## Which share of N replaced by C gives the wanted density for ZrHfN2 (P-6m2)

Target: a density of 10.085 g/cm³ for ZrHfN2 (P-6m2), within 0.040 g/cm³. I vary the share of N replaced by C and calculate with PBEsol, using VASP. I have no settings other than 0, 16.7, 66.7, 83.3 and 100 % to work with.

I start at 83.3 %. It gives 9.924 g/cm³. The result is too low. With only one point I do not know which way to move, so I run 16.7 %: 10.519 g/cm³. A straight line through the last two runs reaches the target at about 65 %. The nearest setting available is 66.7 %, which gives 10.059 g/cm³. That is within the tolerance, so I stop here.